The ionisation energy of films with (111) faces and a search for a target value

Using HSE06@PBE in GPAW, I calculate the ionisation energy of one candidate at a time until one of 13 films with (111) faces reaches 7.692 eV, within 0.100 eV. The crystal structures used here had already been relaxed with PBEsol.

The following table lists the band gap for every candidate, as known from earlier calculations.

| candidate | crystal structure | film | band gap (eV) |
|---|---|---|---|
| Na3LiO2(111) | – | 13 Å, Li at the surface | 3.639 |
| SrF2(111) | fluorite | 16.6 Å | 8.502 |
| Si(111) | diamond | 12.5 Å, H-capped | 1.601 |
| Cs2SnBr6(111) | Fm-3m | 18.7 Å | 2.528 |
| Mg2OsH6(111) | Fm-3m | 15.3 Å | 4.558 |
| Na4Ag2S3(111) | – | 11 Å, Ag at the surface | 1.813 |
| Cs2SnCl6(111) | Fm-3m | 17.9 Å | 4.101 |
| Li2Te(111) | antifluorite | 3.7 Å | 3.750 |
| Li8Ag2O5(111) | – | 13 Å, Ag at the surface | 1.307 |
| K2Na4S3(111) | – | 11 Å, K at the surface | 2.234 |
| CaBrCl(111) | – | 8 Å, Br at the surface | 6.244 |
| CaClF(111) | – | 8 Å, F at the surface | 6.406 |
| Si4H(111) | – | 13 Å, H-capped, H at the surface | 1.600 |

Among films with (111) faces, a larger band gap mostly goes with a higher ionisation energy, as earlier results show. This tells me which candidate to try.

The first candidate is K2Na4S3(111). Its ionisation energy comes out as 3.074 eV. That is too low, so I turn to a crystal with a larger band gap: SrF2(111), whose band gap is 8.502 eV. It gives 9.529 eV. If I draw a straight line through the last two results, the target falls at a band gap of about 6.718 eV. The closest remaining candidate is CaClF(111), at 6.406 eV, and it yields 7.709 eV. This crystal meets the requirement, so no further candidates need to be checked.